Task: find the biaxial strain in the (0001) plane at which the strain normal to the plane of MgGaInO4 (R3m) reaches -0.819 %, within 0.200 %. Calculations use revTPSS in VASP 6.6.1. Runs can only be made at the following settings: -1.6, -0.8, +0.8 and +1.6 %.

Starting at -1.6 %, the result is 1.539 %. The result so far is too high, and a crystal that is stretched in a plane usually gets thinner across it. On that basis the search continues with -0.8 %, which returns 0.757 %. A straight line through the two latest points meets the target near +0.81 %, so +0.8 % is chosen. Result: -0.780 %. This agrees with the target within tolerance, which ends the search.